At what biaxial strain in the (001) plane does Sr4P2O (I4/mmm) attain a mean nearest-neighbour distance of 2.683 Å, to within 0.001 Å? Calculations with PET-OMAD-S in UPET 0.3.1 are used to answer this. Within this study, a crystal can be evaluated at 0, +1.5, +3 and +4.5 % only.

The first run, at 0 %, gives 2.670 Å. The result up to this point is too low. Given that stretching a crystal usually moves its atoms apart, the setting +1.5 % is examined next. It gives 2.676 Å. A linear estimate from the last two runs places the target near +3.2 %. The closest setting available is +3 %, which yields 2.683 Å. With this result inside the tolerance, the search is complete after three runs.